# Volume per atom of ZrHf3Se2S6 (Pm) as a function of biaxial strain in the (001) plane

PBE+D3(BJ) calculations with GPAW 26.7.0 locate the biaxial strain in the (001) plane giving ZrHf3Se2S6 (Pm) a volume per atom of 23.37 Å³ (tolerance 0.08 Å³). Calculations are available only at 0, +1.5, +3 and +4.5 %.

Starting at 0 % gives 22.34 Å³. The result so far is too low. Given that stretching a crystal usually gives it more volume, +1.5 % is run next and yields 22.87 Å³.

From a straight line through the last two points, the target lies near +2.9 %. The run at +3 %, closest to it, yields 23.39 Å³. This is within tolerance of the target, and no further runs are needed.